The question is which of 11 crystals that contain lanthanum reaches a mean nearest-neighbour distance of 3.59 Å within 0.04 Å. Calculations with r2SCAN+D3(BJ) in VASP address one candidate at a time. The table lists the mean atomic mass of each candidate, known beforehand.

| candidate | mean atomic mass (u) |
|---|---|
| La2Be3P4 (P-6m2) | 47.64 |
| La3Tl (Cu3Au type) | 155.28 |
| La3Pb (Cu3Au type) | 155.98 |
| La2GeI2 (R-3m) | 120.85 |
| LaO (rock salt) | 77.45 |
| LaAlS3 (cubic perovskite) | 52.41 |
| LaIO (P4/nmm) | 93.94 |
| La2GeCl2 (R-3m) | 84.27 |
| LaTe2 (P6_3/mmc) | 131.37 |
| Na2La2BiCl5 (I4/mmm) | 71.00 |
| LaCl (R-3m) | 87.18 |

Earlier results for crystals that contain lanthanum show that those with a higher mean atomic mass mostly have a larger mean nearest-neighbour distance. This guides the choice of candidates.

LaCl is calculated first: 2.91 Å. Below target. La3Tl, whose mean atomic mass is higher at 155.28 u, gives 3.55 Å. This crystal satisfies the search for 3.59 Å. Total: two runs.